### Finding the right strain along [0001] under uniaxial stress for a chosen maximum zone-centre phonon frequency without LO shift in Si3Ge5 (P3m1)

We want the strain along [0001] under uniaxial stress at which Si3Ge5 (P3m1) has a maximum zone-centre phonon frequency without LO shift of 504 cm⁻¹, to within 1 cm⁻¹, and we find it with Tersoff calculations in LAMMPS. Only -3.6, -2.4, -1.2 and 0 % are available as settings for the runs.

The search opens at 0 %, with a result of 500 cm⁻¹. The opening run sat at one end of the range of settings, and its value was too low. With only one direction left to explore, we move to -1.2 %, which produces 503 cm⁻¹. This is close enough to the target of 504 cm⁻¹, and the search stops.